### Control of mean nearest-neighbour distance in FeAsS (P2_1/c) by biaxial strain in the (100) plane

For FeAsS (P2_1/c), the biaxial strain in the (100) plane is varied until the calculated mean nearest-neighbour distance equals 2.18 Å within 0.01 Å. All runs use PET-OMat-S in UPET. Calculations are available only at the following settings: -4.5, -3, -1.5 and 0 %.

The first run, at 0 %, gives 2.25 Å. At this stage the result is too high. It is known that stretching a crystal usually moves its atoms apart. The search therefore moves to -1.5 %, where the value is 2.23 Å. The linear estimate based on the last two runs is approximately -5.2 %. The closest setting that can be used is -4.5 %, and it yields 2.18 Å. This satisfies the tolerance, and the search is concluded.

The following table records all runs described above, in chronological order.

| strain (%) | mean nearest-neighbour distance (Å) |
|---|---|
| 0 | 2.25 |
| -1.5 | 2.23 |
| -4.5 | 2.18 |